Which biaxial strain in the (11-20) plane gives BaSrO2 (R-3m) the wanted band gap

I want to know at which biaxial strain in the (11-20) plane the band gap of BaSrO2 (R-3m) reaches 2.66 eV, within 0.01 eV. I answer this with BLYP calculations in VASP. The geometries come from an earlier relaxation with PBEsol. The available runs cover -3.6, -2.4, -1.2 and 0 % and nothing in between.

The first run, at 0 %, gives 2.73 eV.

My first run used a setting at one end of the available range, and the value came out too high. That left only the settings on one side. I ran −1.2 % next, and it gave 2.66 eV.

That is close enough, so no further runs were needed.